A search was made for the pressure that brought the mean nearest-neighbour distance of AgAuSb2 (Cmmm) to 2.9016 Å, within 0.0010 Å, using calculations with LDA in VASP. The calculations were restricted to 0, 1.5, 3 and 4.5 GPa, and no other settings were available.

At 3 GPa, the initial calculation yielded 2.8933 Å.

The current value was too low, and because pressure usually brings the atoms closer together, the search turned to the side this implied. At 0 GPa the result was 2.9092 Å.

A linear estimate from the last two runs placed the target near 1.4 GPa. The run was made at the closest available setting, 1.5 GPa, and gave 2.9010 Å.

As this was within the tolerance, the search stopped at that point.